## Which of the crystals that contain niobium has the wanted effective hole mass

We seek, among 8 crystals that contain niobium, one with an effective hole mass of 2.136 mₑ (tolerance 0.050 mₑ). Candidates are calculated one by one with PBE+U in SIESTA.

From earlier calculations, the minimum direct gaps of the candidates are as follows.

```
candidate	minimum direct gap (eV)
Li2NbVO6 (R-3)	1.6
Nb2O5 (C2/m)	2.7
TaNb2VO10 (Pm)	2.0
NbVO5 (Pmn2_1)	2.1
NbVO5 (Cm)	2.2
Li2NbBiO6 (R-3)	1.2
TaNbH2O6 (R3)	2.8
Nb2Pb3O8 (C2)	3.3
```

We are guided by earlier results for crystals that contain niobium: where the minimum direct gap is larger, the effective hole mass is mostly smaller. The first candidate is NbVO5 (Pmn2_1). Its effective hole mass comes out at 2.280 mₑ. Too high. We therefore take Nb2O5, whose minimum direct gap is larger (2.7 eV), and obtain 1.942 mₑ. Linearly, the target corresponds to a minimum direct gap of about 2.4 eV. Among the remaining crystals, NbVO5 (Cm), with 2.2 eV, is nearest. It gives 2.151 mₑ. That is close enough to the target, so this crystal is the answer.